For NbP (I4_1md), the biaxial strain in the (001) plane is varied until the density is 6.532 g/cm³ within 0.010 g/cm³. All runs use r2SCAN in VASP 6.6.1. Calculations can be run at -3, -2, -1 and 0 % only.

First run at 0 %: 6.457 g/cm³. So far the result is too low, and because stretching a crystal usually lowers its density, the search moves to -2 %: 6.592 g/cm³. By a straight line through the last two runs, the target lies near -1.1 %. At -1 %, the nearest available setting, the result is 6.526 g/cm³. That is close enough to the target, so the search stops here.